## Tuning the density of Al2AsN (P4/mmm) by strain along [100] under uniaxial stress

The question is which strain along [100] under uniaxial stress brings the density of Al2AsN (P4/mmm) to 4.437 g/cm³, with a tolerance of 0.009 g/cm³. It is answered with PET-MAD-S 1.6 calculations in UPET 0.3.1. Results can be obtained for -4.5, -3, -1.5 and 0 %, and for no setting in between or beyond.

The first run, at 0 %, gives 4.366 g/cm³. The next run uses −1.5 % and gives 4.412 g/cm³. It was chosen because the value so far is too low and stretching a crystal usually lowers its density. Fitting a straight line to the last two results puts the target near −2.3 %. The run is made at −3 %, the nearest available setting, giving 4.458 g/cm³. The target of 4.437 g/cm³ lies between the results for the neighbouring settings −3 % and −1.5 %. Neither result is within the tolerance, so the search ends without a match. The closest is −3 % at 4.458 g/cm³, and linear interpolation places the target near −2.3 %.